## Adjustment of the mean nearest-neighbour distance of AlBiO3 (R3m) by variation of share of Bi replaced by As

The aim is to find the share of Bi replaced by As at which the mean nearest-neighbour distance of AlBiO3 (R3m) reaches 1.878 Å, within 0.005 Å. This is determined by calculations with PBE in VASP. The runs are restricted to the settings 0, 25, 50, 75 and 100 %.

At 0 %, the first calculation yielded 1.958 Å. A value that was too high was obtained with the first run, which used an extreme setting. Settings on one side only are left to be tried. 25 % was run next and yielded 1.920 Å. From a straight line through the last two points, the target is expected at approximately 53 %, so the nearest available setting, 50 %, was used next, giving 1.879 Å. The target of 1.878 Å is thereby met within the tolerance, and the search was stopped.